### Selecting by minimum direct gap from a set of crystals of space group R3m that contain phosphorus

Calculations with LDA in VASP 6.6.1, one candidate at a time, are used to find which of 11 crystals of space group R3m that contain phosphorus has a minimum direct gap of 1.58 eV, within 0.07 eV. For each candidate, the volume per atom is available from earlier calculations, as listed here.

```
candidate    volume per atom (Å³)
AlInP2                      22.38
Al5Sb2As2P                  24.40
Al3BP4                      17.97
Pb3AsPO8                    13.39
AlBP2                       15.59
GaAlP2                      19.91
Al2InBP4                    19.04
Al2Ga3As2P3                 20.79
Al7AsP6                     20.48
Al5SbAs2P2                  22.67
In5AsP4                     25.32
```

For crystals of space group R3m that contain phosphorus, earlier results suggest that the minimum direct gap tends to be smaller when the volume per atom is larger. We let this guide the search. Starting with Al2InBP4, we find a minimum direct gap of 0.34 eV. Since the value is too low, we look for a smaller volume per atom. Pb3AsPO8, at 13.39 Å³, gives 3.19 eV. The linear estimate from the last two results is a volume per atom of about 16.58 Å³. We take AlBP2, whose volume per atom of 15.59 Å³ is nearest, and obtain 1.55 eV. The result fits the target of 1.58 eV, so this is the crystal we wanted. In all, the search took three runs.